The search concerns 13 crystals that contain selenium, and the goal is a minimum direct gap of 1.61 eV, within 0.05 eV. With PBEsol in the unnamed plane-wave code, the candidates are calculated one at a time.

Each candidate has a formation energy known from earlier calculations. These values appear in the following table.

| candidate | structure | formation energy (eV/atom) |
|---|---|---|
| Ca2TeSe | P-6m2 | -1.778 |
| ZnAu2SiSe2S2 | C2 | -0.281 |
| MgCd5SeS5 | P31m | -0.754 |
| Pb2SeS | R-3m | -0.549 |
| Mg6Se5S | R3 | -1.252 |
| Bi2SeO2 | I4/mmm | -1.027 |
| Cd6Se5S | R3 | -0.579 |
| AlAuSeS | I2_12_12_1 | -0.518 |
| MgCdSeS | P3m1 | -0.945 |
| AlSe | Pnnm | -0.589 |
| MgCd3Se2S2 | P3m1 | -0.788 |
| Pb2SeS | P3m1 | -0.420 |
| FeTeSe | Pmn2_1 | -0.336 |

Previous results for crystals that contain selenium indicate that a higher formation energy mostly comes with a smaller minimum direct gap. Candidates are chosen with this in mind.

1. We begin with Cd6Se5S, which gives 0.61 eV.
2. This is too low, so a crystal with a lower formation energy comes next: Mg6Se5S, with -1.252 eV/atom. It gives 2.59 eV.
3. A linear estimate from the two latest results places the target near a formation energy of -0.919 eV/atom. Among the remaining candidates, MgCdSeS (-0.945 eV/atom) is closest, and its result is 1.63 eV.

With this result inside the tolerance, the search among the crystals stops here.